We look for the share of As replaced by P that brings the entropy at 298 K of AlAs (zinc blende) to 25.82 J/(K·mol of atoms) (tolerance 0.30 J/(K·mol of atoms)), calculating with PBEsol in Quantum ESPRESSO 7.5. Calculations can be done at 0, 25, 50 and 100 % and at no other setting.

At 100 %, the result is 21.19 J/(K·mol of atoms). Too low on the first run, at the edge of the range. Only one direction is left to search. With 50 %, the result is 24.39 J/(K·mol of atoms). The linear estimate from the last two runs is about 28 %. The closest available setting is 25 %, and it gives 26.00 J/(K·mol of atoms). Good enough. The search is finished.